Here's a search for the pressure at which GaBPN (P3m1) has a lattice parameter a of 3.195 Å (tolerance 0.007 Å). All runs are PBE, done in VASP. We can only run at 0, 5, 10 and 15 GPa, which means the closest match among those is the best we can report.

The first setting tried is 0 GPa, which gives 3.209 Å. As the value is too high and pressure usually shortens the lattice parameters, the search shifts to 10 GPa. That run gave 3.145 Å. Between 0 GPa and 10 GPa the value crosses the target, so 5 GPa is next. It comes out at 3.175 Å. So the search ends without a match. The results for 0 GPa and 5 GPa bracket 3.195 Å, but both are outside the tolerance. The nearest is 0 GPa at 3.209 Å, and a linear interpolation suggests the target would be reached at about 2.1 GPa.

Below is the full list of runs, in the same order as they were carried out.

```json
[
  {"pressure (GPa)": 0, "a (Å)": 3.209},
  {"pressure (GPa)": 10, "a (Å)": 3.145},
  {"pressure (GPa)": 5, "a (Å)": 3.175}
]
```